The density is calculated with PBEsol in VASP for one candidate at a time, until one of 13 crystals that contain sulfur gives 4.420 g/cm³ within 0.100 g/cm³. The following table gives the mean atomic mass of each candidate, known in advance.

| candidate | structure | mean atomic mass (u) |
|---|---|---|
| GaInHgS4 | Aem2 | 73.3 |
| Mg2Zn3CdS6 | P3m1 | 45.8 |
| ZnReS4 | P2/m | 63.3 |
| GeS2 | P4_12_12 | 45.6 |
| Ti8SeC2S | C222 | 43.2 |
| Zr2TiSnS8 | C2/m | 50.5 |
| Sr2NiMoS6 | Fm-3m | 52.2 |
| ZrTiS4 | P-4m2 | 44.6 |
| MgCd2Hg3S6 | P3m1 | 86.9 |
| Zn2Pb3Se2S3 | R3m | 100.6 |
| Li2GePbS4 | I-42m | 52.7 |
| In2BiSbSe2S2 | Cm | 97.8 |
| Pb2TeS | Ima2 | 143.5 |

In choosing among the candidates, use is made of the observation that, for crystals that contain sulfur, a higher mean atomic mass mostly goes with a higher density.

1. First, In2BiSbSe2S2 is calculated. Its density is 6.386 g/cm³.
2. Too high. A lower mean atomic mass is chosen next, that of Li2GePbS4 (52.7 u), which yields 4.328 g/cm³.

This matches 4.420 g/cm³ within the tolerance, so the search is concluded with this crystal.